This search determines the biaxial strain in the (0001) plane that brings the mean nearest-neighbour distance of BiTe (P-3m1) to 3.077 Å, within 0.001 Å. Calculations use PET-MAD-S 1.6+D3(BJ) and are performed in UPET 0.3.1. Runs are available only at the following settings: -3, -2, -1 and 0 %.

Run 1, at 0 %: 3.093 Å. Because stretching a crystal usually moves its atoms apart, and the value obtained so far is too high, the search moves to -2 %. This run gives 3.077 Å. The search is terminated: the tolerance is satisfied after two runs.